Goal: a minimum direct gap of 0.893 eV, within 0.060 eV, among 9 crystals of space group P3m1. The minimum direct gap comes from HSE06 calculations in PySCF, one candidate at a time. The structures used here come from earlier relaxations with r2SCAN.

For all candidates the mean atomic mass is known in advance:

```
candidate	mean atomic mass (u)
ZnHg2Te3	142
GaIn3N4	59
Zn3HgTe4	113
Si5Ge	36
Cd4TeSe2S	96
BaTiTe3	114
SiGe5	65
YScGaN3	41
ScIn3N4	56
```

For crystals of space group P3m1, those whose mean atomic mass is higher have mostly had a minimum direct gap that is smaller, according to earlier results. That guides which candidate comes next.

1. The calculation for Zn3HgTe4, the first candidate, gives 1.089 eV.
2. Above target. The next choice is BaTiTe3, with a higher mean atomic mass of 114 u, giving 0.879 eV.

So this is the crystal that fits the target of 0.893 eV. The search ends after two runs.